This search concerns TiNbRu2 (P4/mmm): which share of Ru replaced by Co gives a net spin moment per atom of 0.532 μB, within 0.020 μB? Each run is a PBE calculation in FLEUR. The crystal structures had been relaxed with PBEsol before these calculations. The settings available for the runs are 25, 50, 75 and 100 %, and no others.

The search opens with a run at 50 %, which gives 0.390 μB. This falls short of the target. A second run at 100 % shows how the value responds, giving 0.661 μB. A linear estimate based on the last two runs gives 76 %. Next is 75 %, the closest available setting, with a result of 0.525 μB. That result is close enough to the target of 0.532 μB, and we stop after three runs.

The table below lists all runs described above, in the order in which they were made.

| share replaced (%) | net moment per atom (μB) |
|---|---|
| 50 | 0.390 |
| 100 | 0.661 |
| 75 | 0.525 |